Determination of the share of S replaced by O that gives NaCu4S4 (P-3m1) a prescribed lattice parameter c

For NaCu4S4 (P-3m1), the share of S replaced by O is sought at which the lattice parameter c equals 12.23 Å, within 0.05 Å. Calculations with PBE, carried out in Quantum ESPRESSO 7.5, provide the answer. It should be understood that results can be obtained solely at 0, 25, 50 and 75 %.

At 50 %, the starting point, the result is 11.30 Å. Being too low, this value calls for a second run, since the direction of change cannot be inferred from one result. At 75 % the value is 11.12 Å.

The last step went in the wrong direction, so the next run is made on the other side, at 25 %. It gives 11.73 Å. The direction was right, the distance too small. A run at 0 %, beyond the last setting, gives 12.21 Å. The result is thus close enough to the target, and the search is complete after four runs.